Using FLEUR with PW91, the workflow calculates the minimum direct gap of 10 crystals that contain nitrogen one by one until it finds a value of 1.166 eV, within 0.100 eV. The geometries entering the workflow had already been relaxed using r2SCAN, not the method of the property calculations.

Already known for every candidate, the mean atomic mass is given in the following table.

```
candidate,mean atomic mass (u)
LiNbN2 (R-3m),32
NaNbN2 (R-3m),36
Ga3InN4 (P3m1),48
Ga3AlN4 (P3m1),37
Sc2AlN3 (Immm),26
NbAgN2 (R-3m),57
RbNbN2 (R-3m),52
Sc5In2N7 (C2/m),39
AlBN2 (R3m),16
AlN (P6_3/mmc),20
```

For crystals that contain nitrogen, a higher mean atomic mass has mostly been found together with a smaller minimum direct gap in earlier results. The search uses this to decide which candidate to calculate next.

The first calculation, for RbNbN2, yields 1.287 eV.

This is too high, so the next candidate should have a higher mean atomic mass. The choice is NbAgN2, whose mean atomic mass is 57 u, and it gives 1.096 eV.

At 1.096 eV, the value for NbAgN2 satisfies the target of 1.166 eV, so the search stops here after two runs.